This section seeks the biaxial strain in the (0001) plane that brings the mean nearest-neighbour distance of WMoSe4 (P-6m2) to 2.545 Å, within 0.001 Å. The calculations are done with PET-MAD-S 1.6+D3(BJ) in UPET 0.3.1. Within this work, runs are possible at -1.2, 0, +1.2 and +2.4 % and at no other settings.

With 0 % as the first setting, the result is 2.527 Å. It is known that stretching a crystal usually moves its atoms apart. With the present value too low, the next run therefore uses +2.4 %, which yields 2.545 Å. The tolerance is satisfied at this point, which concludes the search.